Search among crystals that contain hafnium for a target mean nearest-neighbour distance

Among 12 crystals that contain hafnium, the one with a mean nearest-neighbour distance of 1.859 Å, within 0.030 Å, is sought. The mean nearest-neighbour distance is calculated with r2SCAN in VASP for one candidate at a time.

The candidates are listed below together with their mean atomic mass, which is known beforehand.

| candidate | structure | mean atomic mass (u) |
|---|---|---|
| HfZn4SnO8 | P2/m | 49.1 |
| HfTi2CN2 | P-3m1 | 52.4 |
| HfTi2VO8 | Imm2 | 37.8 |
| HfNbW2Mo2 | Imm2 | 138.5 |
| ZrHf4C4N | Imm2 | 86.7 |
| HfCr2 | P6_3/mmc | 94.2 |
| HfSiGe2O8 | P2/m | 40.0 |
| HfN | wurtzite | 96.2 |
| ZrHfTi2NbN5 | Imm2 | 52.8 |
| HfV3C4 | Pm-3m | 47.4 |
| MgHfO3 | cubic perovskite | 50.2 |
| Zr3Hf3S2N6O | Cm | 64.9 |

The choice of candidates is guided by earlier results for crystals that contain hafnium, in which a higher mean atomic mass mostly goes with a larger mean nearest-neighbour distance. The first candidate is HfNbW2Mo2, for which a mean nearest-neighbour distance of 2.800 Å is obtained. This result is above the target, so a crystal with a lower mean atomic mass is taken next: HfSiGe2O8, whose mean atomic mass is 40.0 u. It gives 1.867 Å. With this result inside the tolerance, the crystal is identified as the one sought, after two runs.